At which biaxial strain in the (001) plane does the volume per atom of Al4SiGeS10 (Pmn2_1) reach 22.1 Å³, within 0.1 Å³? Calculations with PBE in GPAW answer this. The choice is limited to -0.8, 0, +0.8 and +1.6 %, since runs are possible only there.

The search starts at 0 %, which gives 21.9 Å³.
+1.6 % comes next and gives 22.4 Å³. It was chosen because the value so far is too low and stretching a crystal usually gives it more volume.
By a straight line through the last two points the target lies at about +0.64 %. The run at +0.8 %, nearest to it, gives 22.1 Å³.
The result is within the tolerance, and no further run is needed.